Target: a mean nearest-neighbour distance of 2.218 Å for TaNbCN (Pmm2), to within 0.002 Å. Variable: biaxial strain in the (010) plane. Calculations: PBEsol, the unnamed code. Calculations are available only at -1.2, 0, +1.2 and +2.4 %.

The search begins at +1.2 % with a result of 2.233 Å.

The result is too high. The next setting, -1.2 %, was taken on the side indicated by the fact that stretching a crystal usually moves its atoms apart. It gave 2.205 Å.

A straight line through the last two results puts the target near -0.1 %. At 0 %, the nearest setting available, the value is 2.219 Å.

This meets the target within the tolerance. No further runs were made.